**Pressure as a handle on the lattice parameter c of Li6SeC (P-6m2)**

I looked for the pressure that brings the lattice parameter c of Li6SeC (P-6m2) to 7.0896 Å, within 0.0300 Å, using r2SCAN in GPAW 26.7.0. Keep in mind that runs are only possible at 0, 3, 6 and 12 GPa, so the answer has to be one of those settings.

The first setting tried is 12 GPa, which gives 6.8398 Å. The current value is too low, and pressure usually shortens the lattice parameters. That makes 3 GPa the sensible next step. It gave 7.2240 Å. From the last two runs, a linear estimate gives about 6.1 GPa. The next run is at 6 GPa, the closest setting available, and it gives 7.0710 Å. That's within the tolerance, so the search is done.